We sought, among 15 crystals that contain zinc, a crystal with a minimum direct gap of 2.3 eV to within 0.2 eV. Candidates were calculated one after another with G0W0@PBE using VASP. Structural relaxation had been carried out beforehand using PBEsol.

For all candidates, the mean atomic mass is known in advance, as listed below.

<table>
<tr><th>candidate</th><th>mean atomic mass (u)</th></tr>
<tr><td>Li2ZnCdP2 (R3m)</td><td>42.27</td></tr>
<tr><td>ZnWO4 (P2/c)</td><td>52.20</td></tr>
<tr><td>ZnSO4 (F-43m)</td><td>26.91</td></tr>
<tr><td>Mg2ZnHg3O6 (C2/m)</td><td>67.65</td></tr>
<tr><td>Ca2ZnN2 (I4/mmm)</td><td>34.71</td></tr>
<tr><td>MgZnO2 (P4/mmm)</td><td>30.42</td></tr>
<tr><td>SrZn2As2 (P-3m1)</td><td>73.64</td></tr>
<tr><td>V2Zn2O7 (C2/m)</td><td>31.33</td></tr>
<tr><td>MgZnCd2S4 (P3m1)</td><td>55.34</td></tr>
<tr><td>MgHf2ZnO6 (R3)</td><td>54.27</td></tr>
<tr><td>ZnBe3O4 (Pm)</td><td>19.55</td></tr>
<tr><td>MgZnSe2 (R3m)</td><td>61.91</td></tr>
<tr><td>Zn4TeS3 (P3m1)</td><td>60.66</td></tr>
<tr><td>ZnSe (zinc blende)</td><td>72.18</td></tr>
<tr><td>ZnCd2HgS4 (P3m1)</td><td>77.38</td></tr>
</table>

For crystals that contain zinc, earlier results indicate that the minimum direct gap is mostly smaller where the mean atomic mass is higher. The search made use of this relation.

We began with MgHf2ZnO6, for which the minimum direct gap is 6.3 eV. With the value above the target, the search moved to ZnCd2HgS4, a crystal with a higher mean atomic mass (77.38 u), which gives 1.3 eV. Fitting a straight line to the last two points, the target corresponds to a mean atomic mass near 72.76 u. ZnSe, at 72.18 u, is the nearest candidate left and yields 2.4 eV. The result lies within the tolerance, and this crystal is therefore the one sought.